Searching crystals of space group Pa-3 for one with the wanted volume per atom

To find a crystal with a volume per atom of 21.045 Å³ (within 0.400 Å³) among 9 crystals of space group Pa-3, I ran PET-OMat-S calculations in UPET, one candidate after another.

The mean atomic mass of each candidate, which was already available, is shown in the table that follows.

| candidate | mean atomic mass (u) |
|---|---|
| RuSe2 | 86.3 |
| FeSe2 | 71.3 |
| PdSe2 | 88.1 |
| MoAs2 | 81.9 |
| PtBi2 | 204.3 |
| NbAs2 | 80.9 |
| SnS2 | 60.9 |
| FeS2 | 40.0 |
| SiN2 | 18.7 |

Among crystals of space group Pa-3, a higher mean atomic mass usually goes with a larger volume per atom, at least in earlier results. That steered which candidates I picked.

1. I started with FeS2, which came out at 13.033 Å³.
2. The value falls short, which calls for a higher mean atomic mass. PdSe2, with 88.1 u, gave 20.650 Å³.

This crystal fits the target, so no further candidates needed checking.